# Adjustment of strain along [001] under uniaxial stress to reach a prescribed volume per atom for MgZnSiO4 (Imma)

Sought is the strain along [001] under uniaxial stress at which MgZnSiO4 (Imma) has a volume per atom of 9.87 Å³, within 0.01 Å³. Calculations with SevenNet-0 in SevenNet 0.13.0 are used. The settings available for runs are limited to -1.2, 0, +1.2 and +2.4 %.

At −1.2 %, a value of 9.84 Å³ is obtained. It is known that stretching a crystal usually gives it more volume. With the current value too low, 0 % was therefore chosen next, and 9.87 Å³ was obtained. This result lies within the tolerance of the target value, so no further runs were made.